The search covers 9 crystals of space group Amm2 that contain phosphorus and looks for a formation energy of -0.22 eV/atom within 0.02 eV/atom. Each candidate is calculated in turn with optB88-vdW in SIESTA 5.4.2. Each candidate's volume per atom, as obtained in earlier calculations, is given here.

```
candidate  volume per atom (Å³)
TaReMoP3                 15.097
Ga4As3P                  23.430
In4AsP3                  27.676
TaWMoP3                  15.268
Al4As3P                  23.233
Ga4AsP3                  21.977
In4As3P                  29.183
TaNbMoP3                 15.709
Al4AsP3                  21.917
```

Earlier results for crystals of space group Amm2 that contain phosphorus indicate that those with a larger volume per atom mostly have a higher formation energy, and the search uses this.

Run 1: Ga4AsP3, giving -0.39 eV/atom.

To raise the result, In4AsP3 is tried, with a larger volume per atom of 27.676 Å³. It gives -0.22 eV/atom.

This crystal is the one sought, and the search ends.